Among 10 crystals that contain tin, we are looking for a band gap of 1.48 eV, within 0.10 eV, calculating one candidate after another with PW91 in GPAW. Before these calculations, we relaxed all structures with PBEsol.

Each candidate's mean atomic mass is known in advance, and the list is below.

| candidate | structure | mean atomic mass (u) |
|---|---|---|
| Sn3P4 | P6_3/m | 69 |
| BaTi2SnO6 | P4/mmm | 45 |
| Cd2SnTeSe2 | P3m1 | 105 |
| Si5Ge4SnC2 | Pm | 48 |
| SiSnC2O8 | Imm2 | 25 |
| SnTe2O6 | P2_1/c | 52 |
| Ge7Sn | P3m1 | 78 |
| Ti2GeSnO8 | Pmmm | 35 |
| Si5Sn3 | Amm2 | 62 |
| HfSnO4 | R-3m | 60 |

Earlier results for crystals that contain tin show that those with a higher mean atomic mass mostly have a smaller band gap. We use this to guide the choice.

Starting with BaTi2SnO6, we get a band gap of 0.99 eV. That is too low, so we moved to a crystal with a lower mean atomic mass: Ti2GeSnO8, at 35 u. It gives 1.42 eV. This is the one we were looking for, found after two runs.